This part of the data set asks at which strain along [100] under uniaxial stress the band gap of SiGeO4 (P2_1/c) reaches 4.660 eV, within 0.006 eV. The answer comes from calculations with HSE06@PBE in GPAW 26.7.0. Structural relaxation was done beforehand with PBE, and the values here were calculated on those structures. The settings covered by the runs are -1, -0.5, 0, +0.5 and +1 %. No other settings can be checked with this data.

The first setting tried is +0.5 %, and the result is 4.686 eV. This is too high. With one run it is not yet clear which way to go, so a second run is made at 0 %. It gives 4.716 eV. Following a straight line through the two most recent runs, the target would be met at roughly +0.93 %. At +1 %, the nearest setting, the result is 4.658 eV. The target is met at +1 %, with a result of 4.658 eV. This took three runs.